# Selecting among crystals of the Cu3Au type by maximum lasting d-shell moment

Which of 10 crystals of the Cu3Au type has a maximum lasting d-shell moment of 3.848 μB, within 0.070 μB? The candidates were calculated one at a time with PBEsol+DMFT in w2dynamics 1.1.5 on the bands of Quantum ESPRESSO 7.5 to answer this. The calculations start from structures that had already been relaxed with r2SCAN. The calculations assume a paramagnet at 600 K.

Known from earlier work, the maximum instantaneous d-shell moment of each candidate appears in the table below.

\begin{tabular}{lr}
\hline
candidate & max. instantaneous moment of a d shell (μB) \\
\hline
Rh3Sb & 1.2 \\
MnAg3 & 3.9 \\
PtRu3 & 1.6 \\
Ti3In & 1.7 \\
Ni3Sn & 1.0 \\
VIr3 & 1.8 \\
CoPt3 & 2.0 \\
Ti3Sn & 1.7 \\
Fe3As & 2.4 \\
Ni3Pd & 1.0 \\
\hline
\end{tabular}

Since earlier results for crystals of the Cu3Au type mostly pair a larger maximum instantaneous d-shell moment with a larger maximum lasting d-shell moment, candidates were chosen with this in mind. The first calculation, for Fe3As, gives a maximum lasting d-shell moment of 1.907 μB. Since the result lies below the target, the next candidate has a larger maximum instantaneous d-shell moment. It is MnAg3, at 3.9 μB, and it gives 3.891 μB. This crystal meets the target within the tolerance and ends the search.